There are 10 scandium-doped crystals to choose from. We look for one with a substitution energy of -0.31 eV, within 0.06 eV, calculating one candidate at a time with r2SCAN+D3(BJ) in VASP 6.6.1. The distance to the site's neighbours of each candidate has been calculated before. The table that follows reports these results.

```
candidate,crystal structure,defect,mean distance to neighbours (Å)
MoSeS,P-6m2,"Sc-doped, cell of 24 atoms",2.5118
HfNbS4,P-3m1,"Sc-doped, cell of 24 atoms",2.5261
HfTiS4,P-3m1,"Sc-doped, cell of 24 atoms",2.5429
VS2,P6_3/mmc,"Sc-doped, cell of 24 atoms",2.4865
TaSe2,P6_3/mmc,"Sc-doped, cell of 24 atoms",2.6643
TiS3,P2_1/m,"Sc-doped, cell of 32 atoms",2.6250
Mo4Se5S3,P3m1,"Sc-doped, cell of 36 atoms",2.5854
HfSnS4,P3m1,"Sc-doped, cell of 24 atoms",2.5646
TiTe2,CdI2 type,"Sc-doped, cell of 27 atoms",2.8577
WMoS4,P-6m2,"Sc-doped, cell of 24 atoms",2.4859
```

Among scandium-doped crystals, a larger distance to the site's neighbours has in earlier results mostly gone together with a lower substitution energy. The search draws on this tendency. A first calculation for Sc-doped VS2 gives a substitution energy of 0.00 eV. This is too high, so a crystal with a larger distance to the site's neighbours comes next. It is Sc-doped HfTiS4, with a distance to the site's neighbours of 2.5429 Å, and it gives -0.34 eV. This value is close enough to the target of -0.31 eV. The search among the crystals ends here.